The question was which of 12 crystals that contain indium had a formation energy of -0.962 eV/atom, within 0.090 eV/atom. The formation energy was calculated with PBEsol in the unnamed plane-wave code, one candidate at a time. For each candidate, the mean nearest-neighbour distance was available from previous calculations, as the table shows.

| candidate | mean nearest-neighbour distance (Å) |
|---|---|
| InAgSn (Amm2) | 2.981 |
| InS (I4/mcm) | 2.686 |
| InPd (R-3m) | 2.775 |
| Sc2Zn2GaInO8 (Cm) | 1.994 |
| Al3InAs3P (Pm) | 2.436 |
| Al2Ga5InN8 (P-42m) | 1.933 |
| AlInO3 (P6_3/mmc) | 1.940 |
| AlInIr4B4 (C2/m) | 2.243 |
| In6Ni (P4/mmm) | 2.811 |
| Na5In3O4 (Cm) | 2.110 |
| GaIn3As3P (Amm2) | 2.505 |
| InRh (CsCl type) | 2.762 |

In choosing among the candidates, use was made of earlier results for crystals that contain indium: those with a larger mean nearest-neighbour distance had mostly shown a higher formation energy. The first candidate was Sc2Zn2GaInO8, whose formation energy came out at -2.230 eV/atom. As the value was below the target, InS was calculated next, having a larger mean nearest-neighbour distance, 2.686 Å. It gave -0.445 eV/atom. A linear estimate from the last two results placed the target near a mean nearest-neighbour distance of 2.486 Å. The closest remaining candidate was GaIn3As3P, with 2.505 Å, which gave -0.217 eV/atom. For GaIn3As3P, the value moved away from the target rather than toward it. This showed that the mean nearest-neighbour distance did not decide everything, and the search was continued. Since the result was too high, the search moved to AlInIr4B4, a crystal with a smaller mean nearest-neighbour distance of 2.243 Å. Its value was -0.305 eV/atom. Too high a value led to Na5In3O4, whose mean nearest-neighbour distance of 2.110 Å was smaller. The calculation gave -0.913 eV/atom. The crystal examined last was accordingly the one being looked for.